Among 11 crystals that contain boron, we look for one with a density of 4.408 g/cm³ ± 0.200 g/cm³. Candidates are calculated one by one with PBE in GPAW. The following table gives the mean atomic mass, already known, for each candidate.

| candidate | structure | mean atomic mass (u) |
|---|---|---|
| NiPdB | Pmn2_1 | 59 |
| Ti2Co21B6 | Fm-3m | 48 |
| W4BS | I-4m2 | 130 |
| B3AsN2 | Imm2 | 23 |
| NbMnB2 | Amm2 | 42 |
| ZnRuB4 | Pmm2 | 35 |
| LuCo3B2 | P6/mmm | 62 |
| AlB3N4 | P-43m | 14 |
| CrWB4 | P-6m2 | 47 |
| MnB | Pnma | 33 |
| Al3GeB5 | Amm2 | 23 |

In earlier results on crystals that contain boron, the density was mostly higher for those with a higher mean atomic mass. This trend guides the choice. ZnRuB4 is calculated first and gives 6.306 g/cm³. This is too high, so the next candidate has a lower mean atomic mass: AlB3N4, at 14 u. It gives 3.379 g/cm³. Since the value falls short of the target, we pick B3AsN2, with a higher mean atomic mass of 23 u. Its result is 4.516 g/cm³. This crystal is the match, and the search concludes.